### A screen of crystals of space group P-1 for a chosen shear modulus

Among 12 crystals of space group P-1, we look for a shear modulus of 37.3 GPa within 4.0 GPa. Candidates are run one after another with PBEsol in VASP 6.6.1. From earlier calculations, the formation energy of every candidate is already known:

| candidate | formation energy (eV/atom) |
|---|---|
| TiSiSn2O8 | −2.307 |
| PdPtAs4 | −0.313 |
| TiSi2GeO8 | −2.598 |
| SiGe2SnO8 | −1.984 |
| ScTaO4 | −3.289 |
| CsKTl2O2 | −0.995 |
| HfSi2GeO8 | −2.668 |
| Si2GeSnO8 | −2.230 |
| ZrSi2GeO8 | −2.622 |
| HfTiSn2O8 | −2.540 |
| SrCaMg2O8 | −1.878 |
| Ti2GeSnO8 | −2.414 |

Among crystals of space group P-1, a higher formation energy has mostly gone with a lower shear modulus in earlier results, and the search uses this as a guide.

First up is ScTaO4: 96.7 GPa.

Too high. Moving to a higher formation energy, we try TiSiSn2O8 (−2.307 eV/atom) and get 113.3 GPa.

Against expectation, TiSiSn2O8 took the value away from the target. Clearly more than formation energy matters here, and the search goes on. With the result too high, we turn to CsKTl2O2, which has a higher formation energy (−0.995 eV/atom). Result: 10.9 GPa.

Below target, so we choose a lower formation energy. SiGe2SnO8 (−1.984 eV/atom) gives 131.2 GPa.

The value lies above the target. Next is SrCaMg2O8, whose formation energy of −1.878 eV/atom is higher, and it gives 37.8 GPa.

With this result, the crystal that was looked for is found after five runs.